# Setting the shortest interatomic distance of Ca2RuO4 (Cmce) by varying the pressure

Calculations with PBEsol in the unnamed plane-wave code are used to find the pressure at which the shortest interatomic distance of Ca2RuO4 (Cmce) equals 1.921 Å within 0.002 Å. The choice is limited to -2, -1, 0, 0.3, 0.7, 1.5, 3, 5, 7.5 and 10 GPa, since calculations are possible at these settings and at no others.

Starting at 0.3 GPa, the result is 1.912 Å.

It is known that pressure usually brings the atoms closer together. Because the current value is too low, the next run used 0 GPa and obtained 1.913 Å.

By a straight line through the last two runs, the target lies at about −2.40 GPa. Taking the nearest setting, −2 GPa, the result is 1.921 Å.

Since the result is within the tolerance, the search ends.